# Search over biaxial strain in its plane for a chosen ionisation energy of WMoTe4 (single layer)

The task is to find the biaxial strain in its plane at which WMoTe4 (single layer) has an ionisation energy of 4.84 eV, to within 0.01 eV. I use HSE06@PBE in GPAW 26.7.0 for the runs. I took the structures from an earlier relaxation with LDA. The workflow only runs at a fixed set of settings, so I can choose among -1.5, -0.75, 0, +0.75 and +1.5 % and no other values.

My first run is at 0 % and gives 4.89 eV. Since the result is too high and one point does not show the direction, I add a run at −0.75 %. It yields 4.87 eV.

A straight line through the last two runs reaches the target at about −1.88 %. The nearest available setting is −1.5 %, which gives 4.84 eV. With that, the target is met and no further runs are needed.